The minimum direct gap of crystals of three elements: a targeted search

Among 12 crystals of three elements, we seek one whose minimum direct gap equals 0.423 eV within 0.100 eV. The minimum direct gap is computed with r2SCAN in the unnamed code, for a single candidate per run. For every candidate, the mean atomic mass is known beforehand. It is given in the following table.

| candidate | structure | mean atomic mass (u) |
|---|---|---|
| Zn2SiO4 | Pbam | 32 |
| In3BiS6 | P2_1/m | 75 |
| Ge3Sn3P8 | R3 | 59 |
| Zr3TiO8 | C222 | 37 |
| Mg3Zn2O5 | Immm | 28 |
| AlAgO2 | P6_3/mmc | 42 |
| RbSnI3 | cubic perovskite | 117 |
| Sr3PbO4 | Pm-3m | 67 |
| ZnCr2O4 | I4_1/amd | 33 |
| AlIn2N3 | C2/m | 50 |
| MgHg3Te4 | P-43m | 142 |
| RuTeSe | Pmn2_1 | 103 |

The choice is guided by earlier results for crystals of three elements. In those, crystals with a higher mean atomic mass mostly show a smaller minimum direct gap.

The first calculation, for Zn2SiO4, gives 3.075 eV. Too high. The next candidate should have a higher mean atomic mass, so we take RbSnI3, whose mean atomic mass is 117 u. Result: 0.468 eV. The search is complete: this is the crystal we were after, found after two runs.